Finding a crystal with a set transverse speed of sound among crystals of two elements

Which of 11 crystals of two elements has a transverse speed of sound of 1.3 km/s, within 0.2 km/s? We calculate the transverse speed of sound one candidate at a time with PBEsol+D3(BJ) in GPAW.

Earlier calculations give the following values of volume per atom for the candidates:

```
candidate	volume per atom (Å³)
Al2Au (antifluorite)	17.6
ZnO (rock salt)	9.5
CaHg (CsCl type)	24.5
SrHg (CsCl type)	28.6
Li2S (antifluorite)	14.6
AlAs (wurtzite)	22.3
GaAs (wurtzite)	22.4
GaSb (zinc blende)	27.6
LiH (rock salt)	7.5
MgO (rock salt)	9.1
BaHg (CsCl type)	32.6
```

Earlier results for crystals of two elements show that those with a larger volume per atom mostly have a lower transverse speed of sound. We use this to guide the choice.

1. We start with LiH. Its transverse speed of sound comes out as 7.6 km/s.
2. The last value is too high. A larger volume per atom points to SrHg, at 28.6 Å³, which gives 1.6 km/s.
3. That result is too high, so a crystal with a larger volume per atom comes next: BaHg, whose volume per atom is 32.6 Å³. It gives 1.4 km/s.

The value is within the tolerance, so the search ends with this crystal after three runs.